The reflectance at 589 nm of crystals of two elements compared with a target value

A crystal with a reflectance at 589 nm of 18.09 %, to within 2.00 %, is to be found among 11 crystals of two elements. Each candidate is calculated in turn with r2SCAN+rVV10 in VASP. Listed below, for each candidate, is the band gap as obtained in earlier calculations.

```
candidate          band gap (eV)
TiIr (CsCl type)            0.00
HgS (rock salt)             0.00
GeH4 (P2_12_12_1)           6.34
VPt (CsCl type)             0.00
ZrS2 (CdI2 type)            1.17
Mg2C3 (Pnnm)                1.93
Se2C (Cmce)                 2.02
SnS2 (P6_3mc)               1.56
Se2C (P6_3/mmc)             0.00
PbS (Cmcm)                  1.34
NbPt (CsCl type)            0.00
```

Earlier results for crystals of two elements show that those with a larger band gap mostly have a lower reflectance at 589 nm. This was used to guide the choice of candidates.

For the first candidate, TiIr, a value of 42.43 % is found. Since the value is too high, a candidate with a larger band gap is chosen. Se2C (Cmce) (2.02 eV) gives 25.55 %. A crystal with a larger band gap is required, as the last value is too high. GeH4, whose band gap is 6.34 eV, yields 6.88 %. The search was stopped after three runs. A band gap between 2.02 eV and 6.34 eV is expected for the wanted crystal, as inferred from the results collected and from the rule followed in the search. None of the candidates left untried lies in that interval. Of the crystals computed, Se2C (Cmce) came closest, with 25.55 %.